This record follows a search through 9 crystals that contain silver for a minimum direct gap of 1.1 eV, within 0.1 eV. Each candidate is calculated in turn with PBEsol, using VASP. The table below lists the formation energy of each candidate, taken from earlier calculations.

| candidate | structure | formation energy (eV/atom) |
|---|---|---|
| ZrAg2PbS4 | C2/m | −0.706 |
| Ag6WGeS8 | Pm | −0.236 |
| ZnAg2SiS4 | I-4 | −0.512 |
| Li3AgF4 | R-3m | −2.445 |
| TlAgTe | Pnma | −0.170 |
| TaNbAg2O6 | Amm2 | −1.889 |
| Na3LiAgBr2Cl3 | Imm2 | −1.474 |
| AgAsO2 | C2/m | −0.726 |
| Ag2HgSiTe3S | Cm | −0.126 |

The choice is guided by what earlier results show for crystals that contain silver: where the formation energy is higher, the minimum direct gap is mostly smaller. First we calculate AgAsO2, which gives 2.1 eV. Since the result exceeds the target, the next choice is Ag2HgSiTe3S, whose formation energy of −0.126 eV/atom is higher. It yields 0.3 eV. A straight line through the two latest results meets the target at a formation energy of about −0.393 eV/atom, so the next candidate is ZnAg2SiS4, at −0.512 eV/atom. It yields 1.7 eV. Drawing a straight line through the last two results, we expect the target near a formation energy of −0.347 eV/atom. Ag6WGeS8, with −0.236 eV/atom, is the nearest remaining candidate and gives 1.1 eV. This is the crystal we were looking for, and the search ends here.